Using MACE-MPA-0 in MACE, we calculate the elastic constant C11 of 10 crystals with the spinel structure that contain selenium one at a time until one comes to 88.81 GPa, within 1.00 GPa.

The table below gives the mean nearest-neighbour distance for each candidate, as obtained in earlier calculations.

```
candidate  mean nearest-neighbour distance (Å)
CaFe2Se4                                 2.507
V2ZnSe4                                  2.489
LiTi2Se4                                 2.509
CaY2Se4                                  2.850
Zr2AuSe4                                 2.619
ZnCo2Se4                                 2.418
ZnFe2Se4                                 2.419
CaNi2Se4                                 2.528
MgCr2Se4                                 2.563
CaMn2Se4                                 2.641
```

Earlier results for crystals with the spinel structure that contain selenium show that those with a larger mean nearest-neighbour distance mostly have a lower elastic constant C11, and we use this to guide the choice.

1. For the first candidate, CaMn2Se4, the calculation gives 60.75 GPa.
2. The result is below the target, so we pick a crystal with a smaller mean nearest-neighbour distance. CaFe2Se4, at 2.507 Å, gives 60.93 GPa.
3. Too low, so we move to a smaller mean nearest-neighbour distance and try ZnCo2Se4 (2.418 Å). Its result is 128.79 GPa.
4. Going by a linear estimate through the last two results, the target lies at a mean nearest-neighbour distance near 2.470 Å. Among the remaining crystals, V2ZnSe4 is closest with 2.489 Å, and it gives 88.67 GPa.

The value agrees with the target within the tolerance, and the search is complete after four runs.